## Tuning the mean nearest-neighbour distance of LuYO3 (P-3m1) by biaxial strain in the (0001) plane

At which biaxial strain in the (0001) plane does the mean nearest-neighbour distance of LuYO3 (P-3m1) reach 2.232 Å, within 0.001 Å? We answered this with calculations using PBEsol in VASP. Calculations are available only at -0.5, 0, +0.5 and +1 %, so the answer is limited to these settings.

We started at +1 %, which gives 2.239 Å.

The value so far is too high, and since stretching a crystal usually moves its atoms apart, the next run moved to +0.5 %, which gave 2.232 Å. This lies within the tolerance around the target of 2.232 Å, so the search ends after two runs.